Among 11 crystals that contain sulfur, I wanted to find one with a volume per atom of 22.41 Å³, allowing 0.50 Å³. Rather than calculating all of them, I computed the volume per atom with PBE in the unnamed code for one candidate after another.

The table below gives the mean atomic mass of every candidate, which was known before the search began.

```
candidate        mean atomic mass (u)
NaRuS3 (P4mm)                    44.0
SnS (rock salt)                  75.4
ZnCd5S6 (P-4m2)                  68.3
ScSiS4 (P6/mmm)                  33.5
Cd2Se3S (R-3m)                   82.3
Zn4SO3 (P-43m)                   42.7
CdS2 (C2/c)                      58.8
Mg4CdS3 (P-3m1)                  38.2
HgS3 (I4/mmm)                    74.2
BeS (Fd-3m)                      20.5
WS2F (P6/mmm)                    66.7
```

In earlier results for crystals that contain sulfur, the mean atomic mass and the volume per atom have mostly risen together, a higher mean atomic mass going with a larger volume per atom. I follow this trend in picking the next candidate.

The search starts with CdS2. Its volume per atom is 23.59 Å³. Too high. The next choice is therefore NaRuS3, with a lower mean atomic mass of 44.0 u. Its result is 22.43 Å³. With this, I have found the crystal sought. The search took two runs.